Choosing one of the crystals that contain aluminium by its volume per atom

I tried to identify which of 13 crystals that contain aluminium has a volume per atom matching 24.0 Å³ within 0.5 Å³. For this I ran r2SCAN+SOC calculations in the unnamed plane-wave code, one candidate at a time. Before calculating anything, I listed the known mean atomic mass of every candidate.

| candidate | structure | mean atomic mass (u) |
|---|---|---|
| AlCu | P4/mmm | 45.3 |
| Al2Ru | Cmcm | 51.7 |
| AlCuSn | Ima2 | 69.7 |
| Al6GaBP8 | F-43m | 30.6 |
| Sc3AlN4 | Cmmm | 27.2 |
| Al3Ga2InSb6 | P3m1 | 88.8 |
| TiNbAlC | P-3m1 | 44.9 |
| ScAl3N4 | P-43m | 22.7 |
| Al3SbAsP | P3m1 | 51.4 |
| LaAl2 | cubic Laves | 64.3 |
| AlIn3PN3 | P3m1 | 55.6 |
| Al3AgAs2Se2 | P-4m2 | 62.1 |
| Ti2AlAg | P3m1 | 57.6 |

I chose the next candidate based on earlier results for crystals that contain aluminium, where a higher mean atomic mass usually comes with a larger volume per atom.

For ScAl3N4, the first candidate, I got a volume per atom of 11.4 Å³.

Since the result was below the target, I moved to a higher mean atomic mass and tried Al3AgAs2Se2 (62.1 u), which gave 23.8 Å³.

This crystal is the one I was looking for, so the search ended there.